The question here is which of 16 crystals that contain iodine has a maximum zone-centre phonon frequency without LO shift of 117 cm⁻¹, within 10 cm⁻¹. We calculate the maximum zone-centre phonon frequency without LO shift one candidate at a time with MACE-MPA-0 in MACE 0.3.16.

We start from what earlier calculations tell us about the mean nearest-neighbour distance of each candidate:

| candidate | mean nearest-neighbour distance (Å) |
|---|---|
| K2TaI6 (Fm-3m) | 3.083 |
| Cs2LiGaI6 (P4/mmm) | 3.101 |
| LiAgIBr (R3m) | 2.858 |
| Rb6IClO2 (P4/mmm) | 3.001 |
| MgNiPI (Pmm2) | 2.384 |
| RbCaIBr2 (Pmma) | 3.079 |
| Ag2ICl (R-3m) | 2.915 |
| CsI (rock salt) | 3.874 |
| Rb2AgI3 (P-3m1) | 3.425 |
| Na2IBrO6 (Cm) | 1.854 |
| KTlI2 (P4/mmm) | 3.739 |
| LiGaAsI (R3m) | 2.562 |
| Sr2SI2 (Ibam) | 3.035 |
| MgZnPI (Pmm2) | 2.495 |
| Y3C2I (P-3m1) | 2.625 |
| Th2SbIO2 (P4mm) | 2.700 |

Earlier results give a useful rule for crystals that contain iodine: where the mean nearest-neighbour distance is larger, the maximum zone-centre phonon frequency without LO shift is mostly lower. We let this guide the choice.

We start with LiGaAsI, and its maximum zone-centre phonon frequency without LO shift comes out as 377 cm⁻¹. Too high. Rb2AgI3, whose mean nearest-neighbour distance is 3.425 Å, is larger in mean nearest-neighbour distance and gives 122 cm⁻¹. This is the one, so we stop the search here.